**Finding the biaxial strain in the (001) plane at which Si3Ge (Pmn2_1) reaches a target mean nearest-neighbour distance**

To determine at which biaxial strain in the (001) plane the mean nearest-neighbour distance of Si3Ge (Pmn2_1) comes to 2.372 Å (within 0.001 Å), we performed a series of PBEsol calculations with GPAW. Runs can be carried out only at -1.5, -0.75, 0, +0.75 and +1.5 %, with no intermediate settings.

A first calculation at 0 % gives a value of 2.364 Å. It is known that stretching a crystal usually moves its atoms apart. As the value reached so far is too low, the search moves to the side this points to, where +0.75 % gives 2.371 Å. This agrees with the target of 2.372 Å within the tolerance, and the search therefore ends here.